### Mean nearest-neighbour distance of Sr2CuWO6 (I4/m) as a function of biaxial strain in the (100) plane

The question addressed here is at which biaxial strain in the (100) plane the mean nearest-neighbour distance of Sr2CuWO6 (I4/m) comes to 2.067 Å, allowing a deviation of 0.001 Å. Calculations with PBEsol, run in GPAW, are used to answer it. Because runs are possible only at -1.5, -0.75, 0, +0.75 and +1.5 %, any setting outside this list lies beyond what the data set can address.

At 0 %, the starting point, the calculation yields 2.061 Å.

The result up to here was too low. Given that stretching a crystal usually moves its atoms apart, the appropriate next setting was +0.75 %, and it gave 2.064 Å.

A linear estimate from the last two runs places the target near +1.50 %, so the next run is made at the nearest available setting, +1.5 %. It yields 2.067 Å.

With this the search was complete, since the result is within the tolerance.